The search covers 11 crystals that contain germanium. Target: a Debye temperature of 545 K, within 20 K. Each candidate is calculated in turn, with r2SCAN in the unnamed code. Each candidate's mean atomic mass is listed below. No calculation is needed for it.

| candidate | structure | mean atomic mass (u) |
|---|---|---|
| Hf2GeSnO8 | Immm | 56.4 |
| Ge2SnPbSe4 | P4/mmm | 98.4 |
| Ge3N4 | I-43d | 39.1 |
| ZnGe2O5 | Cmcm | 36.3 |
| CdRe3Ge2 | P6/mmm | 136.0 |
| Sc2Al4FeGe2 | I4/mmm | 44.3 |
| VMoSi2Ge2 | Aem2 | 58.1 |
| TaWSi2Ge2 | P4/mmm | 94.4 |
| Hf6Ta2Si2GeC | C2 | 131.1 |
| GeC | P3m1 | 42.3 |
| K2GeSnSb2 | P3m1 | 85.5 |

Earlier results cover crystals that contain germanium. In these, the Debye temperature is mostly lower where the mean atomic mass is higher. The search uses this as a guide. The first candidate is CdRe3Ge2. Its Debye temperature comes out at 333 K. Too low. TaWSi2Ge2, with a lower mean atomic mass of 94.4 u, comes next. It yields 520 K. A straight line through the last two results points to a mean atomic mass of roughly 88.8 u. Among those left, K2GeSnSb2 is nearest with 85.5 u. Its result is 201 K. Against expectation, K2GeSnSb2 moved the result away from the target. The mean atomic mass does not explain everything. Since the last value falls short of the target, a candidate with a lower mean atomic mass is chosen. ZnGe2O5 (36.3 u) gives 541 K. The result matches 545 K. This crystal is the answer.